The aim here is to find the biaxial strain in the (0001) plane at which the mean nearest-neighbour distance of TaNbTe4 (P-6m2) reaches 2.7988 Å, within 0.0010 Å. The calculations use rev-vdW-DF2 in VASP. The settings available for the runs were -2, -1, 0, +1 and +2 %, and no others.

Our first run is at 0 %, and it comes out at 2.8047 Å. The value so far is too high. Since stretching a crystal usually moves its atoms apart, the next setting should lie on the side that corrects this, so we try -2 %, which gives 2.7924 Å. A linear estimate from the last two runs puts the target near -1.0 %, so we run at -1 %, the closest setting available, and get 2.7984 Å. With this result inside the tolerance, we can stop the search.